### A search among crystals of space group Pmm2 that contain platinum for a wanted value of shear modulus

Which of the 9 crystals of space group Pmm2 that contain platinum has a shear modulus within 5.00 GPa of 41.85 GPa? I calculated the candidates in turn with PET-OMAD-S, using UPET 0.3.1.

Earlier calculations provide the volume per atom for every candidate, as shown in the following table.

<table>
<tr><th>candidate</th><th>volume per atom (Å³)</th></tr>
<tr><td>Pt3Ru5</td><td>13.93</td></tr>
<tr><td>PdPtS2</td><td>18.34</td></tr>
<tr><td>AgPtMo2</td><td>15.23</td></tr>
<tr><td>AgPtW2</td><td>15.42</td></tr>
<tr><td>PtRuW2</td><td>14.77</td></tr>
<tr><td>In2Cd3Pt3</td><td>17.81</td></tr>
<tr><td>Zn2Cd3Pt3</td><td>16.06</td></tr>
<tr><td>PtIrW2</td><td>14.88</td></tr>
<tr><td>Pt2Ir2WMo3</td><td>14.74</td></tr>
</table>

For crystals of space group Pmm2 that contain platinum, previous results indicate that the volume per atom and the shear modulus tend to move in opposite directions: where the volume per atom is larger, the shear modulus is mostly lower. This informs the order of candidates.

The first candidate is In2Cd3Pt3, with a calculated shear modulus of 27.05 GPa.

Since the result is below the target, I chose a crystal with a smaller volume per atom, namely Zn2Cd3Pt3 (16.06 Å³), which gave 40.40 GPa.

The target is met by Zn2Cd3Pt3, with 40.40 GPa. In total, two runs were needed.